## A target band gap among films with (110) faces that contain oxygen

So here's the problem: of 14 films with (110) faces that contain oxygen, which one has a band gap of 3.040 eV, to within 0.200 eV? We'll compute the band gap one candidate at a time, with PBEsol in GPAW. Each candidate's mean nearest-neighbour distance is already known from earlier calculations, and the table shows them.

```
candidate,crystal structure,film,mean nearest-neighbour distance (Å)
Lu2Si2O7(110),C2/m,10.6 Å,1.74
Sc2Si2O7(110),C2/m,15.2 Å,1.72
Ge2N2O(110),Cmc2_1,14.8 Å,1.80
SrO(110),rock salt,7.2 Å,2.37
Zn5Se3O2(110),–,"10 Å, O at the surface",2.17
ZnO(110),rock salt,9.1 Å,2.04
TaAlO4(110),I4_1md,9.2 Å,1.87
MgO(110),–,"7 Å, Mg at the surface",2.04
HfTiO4(110),I4_1md,9.4 Å,1.89
ZrO2(110),I4_1/amd,5.6 Å,1.95
CdO(110),rock salt,11.7 Å,2.29
GeO2(110),I-42d,7.2 Å,1.73
IrO2(110),Pa-3,3.4 Å,1.88
Mg2Cd3O5(110),–,"8 Å, Mg at the surface",2.16
```

Earlier results for films with (110) faces that contain oxygen show that those with a larger mean nearest-neighbour distance mostly have a smaller band gap. That gives us a way to choose the next candidate.

1. First we calculate MgO(110). The result is 1.936 eV.
2. Since that's too low, we look for a smaller mean nearest-neighbour distance. For HfTiO4(110) the mean nearest-neighbour distance is 1.89 Å, and the result is 2.962 eV.

That is within the tolerance, so this crystal is the one we were looking for, found after two runs.